For Ca2CrO4 (I4/mmm), the biaxial strain in the (001) plane was varied to bring the mean nearest-neighbour distance to 2.0118 Å, within 0.0004 Å. Each run was a PBE calculation in VASP 6.6.1. Because runs were possible at -1.5, 0, +1.5 and +3 % only, the search was restricted to this set of settings.

A first run was made at -1.5 %. It gave 2.0089 Å.

At this point the value was too low. From physics, stretching a crystal usually moves its atoms apart. Following this, 0 % was run next and gave 2.0116 Å. This met the target of 2.0118 Å within the tolerance, so the search was complete.